We want the share of Te replaced by S at which ZrVTe8 (P422) has a density of 5.214 g/cm³. A tolerance of 0.200 g/cm³ is allowed. The runs use PBEsol in VASP. The available settings are 0, 62.5, 87.5 and 100 %. No other values can be run.

The first run is at 100 %. It gives 3.669 g/cm³. As the first run was made at an end of the range and fell short, there is just one direction left to explore. Trying 62.5 % gives 5.159 g/cm³. The tolerance is met, and no further run is needed.